### Adjusting share of Sn replaced by Zr to reach a target band gap in SnO2 (P4_2/nmc)

This search looks for the share of Sn replaced by Zr that brings the band gap of SnO2 (P4_2/nmc) to 1.253 eV within 0.200 eV. All runs use PBE in VASP 6.6.1. We can run the calculations at 0, 25, 50, 75 and 100 %, and at no other settings.

The search begins at 50 %, which gives 3.061 eV. The result lies above the target. To find out which way to move, a second run is made at 25 %, giving 1.696 eV. Since the value moved the right way but fell short, 0 % is tried next, with a result of 0.772 eV. Neither 0 % nor 25 % is close enough, although these neighbouring settings give results on either side of 1.253 eV. Of the two, 25 % is closer, at 1.696 eV. A linear estimate between them reaches the target at roughly 13 %.

Listed here, in the order they were made, are all the runs covered in this report.

```
share replaced (%)  band gap (eV)
50                          3.061
25                          1.696
0                           0.772
```